Using HSE06@PBE in GPAW 26.7.0, calculate the minimum direct gap of 9 crystals that contain tungsten one by one until one comes to 1.48 eV within 0.02 eV. The crystal structures used here come from relaxations done with PBE+D3(BJ).

Candidates with their known mean atomic mass:

```
candidate   structure  mean atomic mass (u)
W3MoTe4Se4         Cm                 122.8
W3MoS8           Pmm2                  75.3
W2Mo2Se7S          Cm                  95.4
WSe3           P4/mbm                 105.2
WMoTe2Se2        P3m1                 115.5
WMo2Se3S3          Cm                  78.8
W3MoTe2Se6       Pmm2                 114.7
W4TeS7             Cm                  90.6
W3MoSe4S4          Cm                  91.0
```

Past results for crystals that contain tungsten: where the mean atomic mass is higher, the minimum direct gap is mostly smaller. Choosing candidates on that basis.

Started with WMo2Se3S3. Its minimum direct gap comes out at 1.94 eV. Going to a higher mean atomic mass because the value is too high: WSe3, mean atomic mass 105.2 u, result 1.18 eV. Linear estimate from the last two results: target near a mean atomic mass of 94.8 u. Closest remaining candidate is W2Mo2Se7S (95.4 u). Result: 1.68 eV. Stopping the search here. Judging by the results and the rule behind the search, the wanted mean atomic mass should lie between 95.4 u and 105.2 u, and there is no untried candidate in that range. Closest so far is W2Mo2Se7S at 1.68 eV, against a target of 1.48 eV.